# Setting the Fermi velocity of ZrTaGe2 (Pmm2) through the pressure

Runs with PBEsol in VASP are to find the pressure at which the Fermi velocity of ZrTaGe2 (Pmm2) is 5.67 ×10⁵ m/s, within 0.01 ×10⁵ m/s. The settings are limited to 0, 2.5, 5 and 10 GPa.

Beginning at 0 GPa: 5.51 ×10⁵ m/s.

Too low at the first run, which used the outermost setting. The next run therefore uses 2.5 GPa and gives 5.60 ×10⁵ m/s.

A straight line through the last two runs reaches the target near 4.4 GPa. The nearest available setting is 5 GPa, which gives 5.67 ×10⁵ m/s.

This is within tolerance, and the search ends after three runs.